Searching crystals that contain magnesium for a wanted minimum direct gap

We looked for a crystal with a minimum direct gap of 1.07 eV, give or take 0.20 eV, among 14 crystals that contain magnesium. Candidates were calculated one by one with HSE06@PBE in GPAW 26.7.0. All geometries were relaxed with PBE first, and the values here were calculated on those. The candidates and their known values of mean atomic mass are listed below.

```
candidate             mean atomic mass (u)
MgZnRh4O8 (F-43m)                       45
MgZn2Br6 (P-3m1)                        70
MgCd2Br6 (P-3m1)                        81
Mg3ZnO4 (Cmmm)                          25
BaSrCaMgSn2O8 (P3m1)                    47
CaMgAsI (Pmm2)                          67
SrMg2Sb2 (P-3m1)                        76
MgBeTe4 (P2_1/c)                        91
Mg4ZnSe5 (I4/m)                         56
BaSr2MgSi2O8 (P-3m1)                    37
Mg2PBr (R3m)                            40
Li2MgNb2O7 (I4/mmm)                     28
Mg2ZnO3 (Immm)                          27
Mg2SnO4 (Imma)                          33
```

In earlier results for crystals that contain magnesium, the ones with a higher mean atomic mass have mostly had a smaller minimum direct gap. We use this to pick the next candidate.

First up is MgCd2Br6. Its minimum direct gap comes out at 3.15 eV.

Too high. We move to a higher mean atomic mass and try MgBeTe4 (91 u), which gives 1.11 eV.

This crystal is the one we were after, and the search ends.